Here the question is which of 11 crystals of space group I4_1/amd reaches a minimum direct gap of 1.2 eV, within 0.2 eV. The candidates are calculated with PBEsol in Quantum ESPRESSO 7.5, one at a time.

The following table shows the mean nearest-neighbour distance of the candidates, as found in earlier calculations.

| candidate | mean nearest-neighbour distance (Å) |
|---|---|
| ScAsO4 | 1.7856 |
| BaAu2O2 | 2.1401 |
| BaCu2O2 | 1.9792 |
| CaWO4 | 1.8780 |
| ZrSiO4 | 1.7142 |
| ZrSiS4 | 2.2075 |
| BaLi4N2 | 2.0885 |
| TiO2 | 1.9291 |
| LiAlO2 | 1.9014 |
| HfZnN2 | 2.1791 |
| Li4PbN2 | 2.0536 |

Earlier results for crystals of space group I4_1/amd show that those with a larger mean nearest-neighbour distance mostly have a smaller minimum direct gap, and this guides the choice of candidates.

Our first choice is ZrSiO4, and its minimum direct gap turns out to be 5.0 eV. This is too high, so a crystal with a larger mean nearest-neighbour distance comes next: Li4PbN2, with 2.0536 Å. It gives 0.2 eV. A straight line through the last two results puts the target at a mean nearest-neighbour distance of about 1.9829 Å. Of the remaining candidates, BaCu2O2 comes nearest, with 1.9792 Å, and gives 1.3 eV. This matches the target within the tolerance, so this crystal is the one we were looking for.